Task: find the biaxial strain in the (11-20) plane at which Zn5CdSeS5 (P3m1) has a band gap of 1.108 eV, within 0.010 eV. The runs use PBE in VASP. The available settings are -2, -1, 0, +1 and +2 %, and no others.

We begin at −1 % and get 1.237 eV. This is above the target. With only one run, the direction is unclear. So we also run at −2 %. The result is 1.250 eV. The value moved away from the target. We turn around and run at 0 %. It gives 1.220 eV. The last step helped, but more is needed. So the next run is at +1 %. It gives 1.105 eV. This meets the target 1.108 eV. No further runs are needed.